Which of the crystals that contain germanium has the wanted Young's modulus

Target: a Young's modulus of 51.13 GPa, within 8.00 GPa. Candidates: 11 crystals that contain germanium. Each is calculated in turn with PET-MAD-S 1.6 in UPET 0.3.1.

Earlier calculations give the volume per atom of each candidate:

```
candidate	structure	volume per atom (Å³)
Ge3N4	P31c	12.361
TiVSiGe	Pm	14.390
Si5Ge2C3	I-4m2	13.796
Si4GeSn3	P2	25.567
Si4Ge5Sn	I-4m2	22.741
Si5Ge6Sn	P3m1	22.529
CuAg5Ge2	Pm	16.591
Si5GeSn2	P3m1	23.587
GeSn2Sb	Cm	26.020
Si5Ge6Sn	C2	22.461
TaWSi2Ge2	P4mm	14.616
```

The choice is guided by earlier results for crystals that contain germanium: where the volume per atom is larger, the Young's modulus is mostly lower.

The search starts with Si4GeSn3, which gives 87.94 GPa. Above the target. GeSn2Sb has a larger volume per atom, 26.020 Å³, and gives 53.69 GPa. This crystal meets the target of 51.13 GPa, and the search ends after two runs.